This search concerned the strain along [100] under uniaxial stress needed for In3Sb2P (Imm2) to reach a uniaxial stress of -0.539 GPa, within 0.100 GPa. The uniaxial stress was calculated with PBEsol, using GPAW. Runs could be performed only at -1.5, -0.75, +0.75 and +1.5 %.

A first run was made at +1.5 % and gave 0.949 GPa.

The value so far was too high. Since more stretching needs more tensile stress, the next run used -0.75 %, which gave -0.503 GPa.

This met the target: at -0.75 %, the result was -0.503 GPa.